**Finding a wanted substitution energy among point defects in crystals that contain aluminium**

The search covers 14 point defects in crystals that contain aluminium for a substitution energy of 0.9 eV, within 0.2 eV. Each candidate is run separately with PBEsol in VASP 6.6.1.

From earlier calculations, the candidates have the following changes in volume per atom:

```
candidate  crystal structure                      defect  change in volume (%)
AlInS3                   R-3  Sn-doped, cell of 30 atoms                  3.02
Hf3AlN                  Cmcm   O-doped, cell of 30 atoms                 −0.21
NbAl3                 I4/mmm  Sn-doped, cell of 36 atoms                  1.10
AlIn2N3                 P3m1  Pb-doped, cell of 36 atoms                  2.96
AlN                 P6_3/mmc   O-doped, cell of 48 atoms                  0.79
AlAgO2              P6_3/mmc  Cd-doped, cell of 32 atoms                  4.16
AlInAs2                P-4m2  Cd-doped, cell of 32 atoms                 −0.19
AlAg                    R-3m  Cu-doped, cell of 32 atoms                 −1.04
Al2CS                   P3m1  Sn-doped, cell of 36 atoms                  1.55
Al4GeO8                 C2/m  Mg-doped, cell of 26 atoms                  2.30
Al5Cu                   Cmmm  Co-doped, cell of 36 atoms                 −0.89
Y2Sc2AlN5                R3m  Sr-doped, cell of 30 atoms                  1.43
TiNbAl6                 Cmmm  Mo-doped, cell of 32 atoms                 −0.89
Sc5AlN6                 P2/m   O-doped, cell of 24 atoms                 −0.34
```

For point defects in crystals that contain aluminium, earlier results suggest that the substitution energy is mostly higher where the change in volume per atom is larger, so the choice follows the change in volume per atom.

First candidate: O-doped Sc5AlN6, with a substitution energy of −3.0 eV. The result is too low. Next comes Mg-doped Al4GeO8, whose change in volume per atom is larger (2.30 %). It gives 3.2 eV. A straight line through the last two results puts the target at a change in volume per atom of about 1.32 %. Of those left, Sr-doped Y2Sc2AlN5 comes nearest (1.43 %) and gives 3.9 eV. Against the rule of thumb, Sr-doped Y2Sc2AlN5 lands further from the target. The change in volume per atom alone does not decide the result, and the search continues. To come down, the next choice is O-doped Hf3AlN, whose change in volume per atom of −0.21 % is smaller. It gives −1.2 eV. From the last two results, a straight line points to a change in volume per atom near 0.47 %. O-doped AlN is nearest among those left, with 0.79 %, and gives 0.3 eV. The linear estimate from the last two results is a change in volume per atom of about 1.19 %. The closest remaining candidate is Sn-doped NbAl3, at 1.10 %: 0.9 eV. With this result the search has found its crystal, after six runs.